Goal: an electron affinity of 2.99 eV, within 0.06 eV, among 10 films with (010) faces that contain arsenic. One candidate per run, calculated with HSE06@PBE in GPAW 26.7.0. Geometries were relaxed with r2SCAN in a preceding step.

The table lists the band gap for each candidate, taken from earlier calculations.

| candidate | crystal structure | film | band gap (eV) |
|---|---|---|---|
| Al5SbAs3P(010) | Cm | 4.1 Å | 2.6 |
| AlGa2As3(010) | Cmc2_1 | 3.5 Å | 2.8 |
| Sr3As4(010) | Fdd2 | 4.4 Å | 1.7 |
| Al4GaSb4As(010) | Cm | 6.5 Å | 0.7 |
| Al4GaAs5(010) | Cm | 8.0 Å | 1.9 |
| Ga3As2P(010) | Imm2 | 17.8 Å | 1.5 |
| Al2GaAs3(010) | Imm2 | 12.1 Å | 1.7 |
| Al2GaAsP2(010) | Imm2 | 9.8 Å | 1.6 |
| AlGaAsP(010) | Cm | 5.9 Å | 1.1 |
| Ga3InAs2P2(010) | Cm | 6.0 Å | 1.0 |

For films with (010) faces that contain arsenic, the electron affinity is mostly smaller where the band gap is larger, according to earlier results. The next candidate is chosen on this basis.

1. First, Al2GaAs3(010) is calculated. Its electron affinity is 3.84 eV.
2. To lower the result, AlGa2As3(010) is tried, with a larger band gap of 2.8 eV. It gives 3.03 eV.

The search stops here, since this crystal matches 2.99 eV.